The task is to find which of 11 silver-doped crystals has a change in volume per atom of 4.115 %, within 0.100 %. We calculate the change in volume per atom one candidate at a time with PBE in the unnamed code.

Earlier calculations supply the distance to the site's neighbours for every candidate. The table collects these values.

| candidate | crystal structure | defect | mean distance to neighbours (Å) |
|---|---|---|---|
| Al2CoPt | P4/mmm | Ag-doped, cell of 32 atoms | 2.820 |
| ZnCd2HgSe4 | Cm | Ag-doped, cell of 32 atoms | 2.653 |
| MnAl2O4 | spinel | Ag-doped, cell of 56 atoms | 2.170 |
| ZrTi3Si4 | Pm | Ag-doped, cell of 32 atoms | 2.719 |
| GaHg2PtPb2 | R-3m | Ag-doped, cell of 24 atoms | 3.021 |
| In2Au | antifluorite | Ag-doped, cell of 24 atoms | 2.903 |
| MgZnSe2 | R3m | Ag-doped, cell of 28 atoms | 2.649 |
| CuAu4 | R-3m | Ag-doped, cell of 35 atoms | 2.938 |
| Al2CoNi | Heusler | Ag-doped, cell of 32 atoms | 2.608 |
| FeNi4 | I4/m | Ag-doped, cell of 30 atoms | 2.592 |
| Si3GeO8 | Immm | Ag-doped, cell of 36 atoms | 2.017 |

Earlier results for silver-doped crystals show that a larger distance to the site's neighbours mostly goes with a smaller change in volume per atom. This guides the choice of the next candidate.

The first candidate is Ag-doped FeNi4, with a change in volume per atom of 2.106 %. The value undershoots, so we select Ag-doped MnAl2O4, whose distance to the site's neighbours of 2.170 Å is smaller. This gives 0.698 %. The value for Ag-doped MnAl2O4 goes the wrong way despite its distance to the site's neighbours. The rule of thumb has limits, and the search carries on. To raise the value, we pick a crystal with a smaller distance to the site's neighbours, Ag-doped Si3GeO8 at 2.017 Å. It gives 4.070 %. This crystal meets the target of 4.115 %, so the search ends after three runs.